# ScGaN2 (R-3m): finding the biaxial strain in the (10-10) plane that gives a chosen minimum direct gap

Which biaxial strain in the (10-10) plane brings the minimum direct gap of ScGaN2 (R-3m) to 2.541 eV, within 0.006 eV? Calculations with PBE, carried out in VASP 6.6.1, settle this. The settings open to calculation are -0.5, 0, +0.5 and +1 %.

The search starts at +0.5 %, where the value is 2.587 eV. The value exceeds the target. To learn the direction, we try 0 %, which gives 2.629 eV. A linear estimate from the last two runs puts the target near +1.05 %. We run at +1 %, the closest available setting, and obtain 2.543 eV. This meets the target of 2.541 eV within the tolerance. The search stops after three runs.